### Searching among crystals of space group Amm2 that contain oxygen for a wanted band gap

We search 9 crystals of space group Amm2 that contain oxygen for a band gap of 2.48 eV, within 0.10 eV, running G0W0@PBEsol in VASP for one candidate at a time. Structural relaxation was done beforehand, with PBEsol.

For each candidate, the mean atomic mass is known in advance:

```
candidate	mean atomic mass (u)
KHf2BiO6	70.1
KLaHf2O6	63.1
ZrHf3O8	62.9
KNbO3	36.0
KScHf2O6	53.7
BaSiO3	42.7
MgZn3O4	35.6
BaGeO3	51.6
BaTiO3	46.6
```

Among crystals of space group Amm2 that contain oxygen, a higher mean atomic mass has mostly gone with a larger band gap in earlier results, and this guides which candidate we try.

For KHf2BiO6, the first crystal calculated, the band gap is 4.94 eV.

The value is above the target. A lower mean atomic mass is therefore sought, and BaTiO3 (46.6 u) is calculated next, giving 3.80 eV.

The last value is too high. A lower mean atomic mass points to MgZn3O4, at 35.6 u, which gives 2.50 eV.

The value is within the tolerance, so the search ends with this crystal after three runs.